At which pressure does LiBr (rock salt) have a lattice parameter a of 5.12 Å? A deviation of up to 0.03 Å is accepted. The search uses PBE calculations run in CP2K. Calculations can be performed at 0, 5, 10 and 15 GPa and at no other setting.

A first run at 0 GPa gives 5.51 Å. The current value is too high. It is known that pressure usually shortens the lattice parameters. The next setting is chosen on that basis. The run uses 5 GPa. It gives 5.25 Å. The result moved toward the target but did not reach it. So the search continues to 10 GPa. It gives 5.10 Å. This value is within the tolerance around the target of 5.12 Å. The search is complete after three runs. An exact 5.12 Å would follow at roughly 9.33 GPa, by interpolation between runs.